Among 8 crystals of the CsCl type, the aim is to find one with an elastic constant C12 of 87.4 GPa, within 4.0 GPa, by calculating the elastic constant C12 with PET-MAD-S 1.6 in UPET for one candidate after another.

Listed below is the mean nearest-neighbour distance of each candidate, taken from earlier calculations.

| candidate | mean nearest-neighbour distance (Å) |
|---|---|
| GaRu | 2.5965 |
| ZrRh | 2.8570 |
| TlCl | 3.3249 |
| NbMo | 2.7975 |
| MgSc | 3.1189 |
| OsSi | 2.5382 |
| MgPd | 2.7317 |
| CuHg | 2.7611 |

The choice is guided by earlier results for crystals of the CsCl type: in these, a larger mean nearest-neighbour distance mostly comes with a lower elastic constant C12.

The first candidate is CuHg, and its elastic constant C12 comes out as 96.5 GPa. Next, because the value is too high, comes NbMo, whose mean nearest-neighbour distance of 2.7975 Å is larger. Its result is 91.4 GPa. Since this is within the tolerance of the target value, this crystal is the one that was looked for, found after two runs.